Among 8 crystals that contain tin, a crystal with a band gap of 2.155 eV, within 0.100 eV, is sought. Calculations with MS2 in GPAW are carried out for one candidate after another. Prior to these calculations, all structures were relaxed with PBEsol. The candidates are listed below together with their known mean atomic mass.

| candidate | structure | mean atomic mass (u) |
|---|---|---|
| TiGe2SnO6 | P4/mmm | 40.78 |
| K2SnCl6 | Fm-3m | 45.51 |
| Si2GeSnO8 | Pmmm | 31.29 |
| Ge2SnTe3 | Immm | 107.80 |
| Cu3Ag3Sn2 | Pmm2 | 93.96 |
| CaAlSnBO6 | R3 | 29.26 |
| CuAg2Sn | Heusler | 99.50 |
| Ca2TiSnO6 | P4/mmm | 34.27 |

In the earlier results for crystals that contain tin, the band gap was mostly smaller for crystals whose mean atomic mass is higher. This trend guided the order in which candidates were examined.

The calculation for the first candidate, CuAg2Sn, yields 0.000 eV.

With the result too low, K2SnCl6 is taken next, as its mean atomic mass of 45.51 u is lower. It gives 2.990 eV.

Since the value is too high, a candidate with a higher mean atomic mass is chosen. Cu3Ag3Sn2 (93.96 u) gives 0.000 eV.

For the mean atomic mass, the data obtained so far and the rule guiding the search place the wanted crystal between 45.51 u and 93.96 u. No untried candidate is found in this range, and the search is therefore closed without a match. Across three runs, the result nearest to 2.155 eV was recorded for K2SnCl6, at 2.990 eV.